At which biaxial strain in its plane does the minimum direct gap of WMoTeS3 (single layer) reach 1.48 eV, within 0.01 eV? We answer this with r2SCAN calculations in GPAW 26.7.0. The choice of setting is limited to 0, +0.8, +1.6 and +3.2 %.

At 0 %, the first run gives 1.53 eV. The starting setting was at the edge of the range, and its value is too high. So the search can only move one way. Next is +1.6 %, with a result of 1.41 eV. From a straight line through the last two points, the target lies at about +0.67 %. The run at +0.8 % gives 1.48 eV. This value is within the tolerance of the target. The search took three runs in total.